Screening crystals of four elements by formation energy

The search covers 11 crystals of four elements and looks for a formation energy of -2.69 eV/atom ± 0.10 eV/atom. Each candidate gets its own MACE-MPA-0 calculation in MACE. Earlier calculations supply the mean nearest-neighbour distances listed here for all candidates.

| candidate | structure | mean nearest-neighbour distance (Å) |
|---|---|---|
| Ta3Nb3C5N | Pm | 2.15 |
| MnCu2GeS4 | Pmn2_1 | 2.30 |
| ZrHfSi2Ge2 | C2 | 2.70 |
| Na3TaNb2O9 | Amm2 | 2.03 |
| CdSi2PbO7 | C2 | 1.75 |
| CoNiSi4Ge2 | Pm | 2.32 |
| SrTi2PbO6 | Imm2 | 2.02 |
| B3SbAsP | P3m1 | 2.06 |
| SrTi2PbO6 | Cmcm | 2.13 |
| TiCu2SnO6 | R3 | 1.98 |
| Cd2GeSn2O8 | C2/m | 2.02 |

Among crystals of four elements, earlier results show that a larger mean nearest-neighbour distance mostly goes with a higher formation energy. This guides the choice. The search begins with SrTi2PbO6 (Imm2), whose formation energy is -2.88 eV/atom. The value is too low. Next comes B3SbAsP, with a larger mean nearest-neighbour distance of 2.06 Å, and it gives 0.11 eV/atom. Since the value is too high, we choose Na3TaNb2O9, whose mean nearest-neighbour distance is smaller at 2.03 Å. Its result is -2.64 eV/atom. This crystal meets the target of -2.69 eV/atom. The search ends after three runs.